**Finding the share of O replaced by H at which CaCu2O3 (Pmmn) reaches a given lattice parameter c**

The lattice parameter c of CaCu2O3 (Pmmn) depends on the share of O replaced by H. We seek the setting that gives 3.57 Å, within 0.01 Å, using calculations with PBEsol in the unnamed plane-wave code. The admissible settings for a run are 0, 4.17, 8.33 and 16.67 %. No other values can be treated.

At 8.33 %, the initial run gives 3.53 Å. This value is too low. One run alone cannot show which way to go, so we next calculate at 0 %, with the result 3.57 Å. The result is within the tolerance, so the target of 3.57 Å is met and no further runs are needed.